# Search over share of Sr replaced by Ba for a target longitudinal speed of sound of SrAlSiH (P3m1)

At which share of Sr replaced by Ba does SrAlSiH (P3m1) reach a longitudinal speed of sound of 5.407 km/s, within 0.030 km/s? This is determined by calculations with PBEsol in VASP. No runs are provided outside the set 0, 33.3, 66.7 and 100 %.

Run 1: 33.3 %, result 5.628 km/s. The value is above the target, and the direction of change is not yet known. A second run at 66.7 % gives 5.418 km/s. The result matches 5.407 km/s within the tolerance. The search ends after two runs.